This section searches 12 crystals of four elements for a basal-plane phonon-limited resistivity at 300 K of 31 μΩ cm, with a tolerance of 2 μΩ cm. Each candidate is calculated in turn with r2SCAN using the unnamed code.

The Fermi velocity of the candidates, as obtained in earlier calculations, is summarised in the following table.

```json
[
  {"candidate": "NbAlCuAg (P4mm)", "mean Fermi velocity (×10⁵ m/s)": 6.6},
  {"candidate": "HfMoCO (P3m1)", "mean Fermi velocity (×10⁵ m/s)": 2.3},
  {"candidate": "WMoSiGe (P3m1)", "mean Fermi velocity (×10⁵ m/s)": 4.3},
  {"candidate": "TaAlCoNi (P4mm)", "mean Fermi velocity (×10⁵ m/s)": 3.9},
  {"candidate": "ZrHfCN (P4/mmm)", "mean Fermi velocity (×10⁵ m/s)": 9.0},
  {"candidate": "ZrNbCN (P3m1)", "mean Fermi velocity (×10⁵ m/s)": 4.9},
  {"candidate": "WMoGeC (P3m1)", "mean Fermi velocity (×10⁵ m/s)": 4.7},
  {"candidate": "InNiAuSn (P3m1)", "mean Fermi velocity (×10⁵ m/s)": 7.9},
  {"candidate": "TaAlCoRh (P4mm)", "mean Fermi velocity (×10⁵ m/s)": 4.6},
  {"candidate": "NiAuPdSn (P3m1)", "mean Fermi velocity (×10⁵ m/s)": 5.1},
  {"candidate": "TiTaCN (R3m)", "mean Fermi velocity (×10⁵ m/s)": 6.8},
  {"candidate": "TaMoAsC (P3m1)", "mean Fermi velocity (×10⁵ m/s)": 3.0}
]
```

Among crystals of four elements, a higher Fermi velocity mostly goes with a smaller value of basal-plane phonon-limited resistivity at 300 K, according to earlier results. The search makes use of this.

Starting with NbAlCuAg, the basal-plane phonon-limited resistivity at 300 K is found to be 9 μΩ cm. To raise the value, the next candidate is WMoGeC, with a lower Fermi velocity of 4.7 ×10⁵ m/s. Its result is 35 μΩ cm. This result is too high, so the next candidate has a higher Fermi velocity: NiAuPdSn, with 5.1 ×10⁵ m/s. It gives 14 μΩ cm. The result lies below the target. The search therefore moves to ZrNbCN, whose Fermi velocity is lower at 4.9 ×10⁵ m/s, and obtains 32 μΩ cm. The crystal therefore meets the requirement, and no further candidate is examined.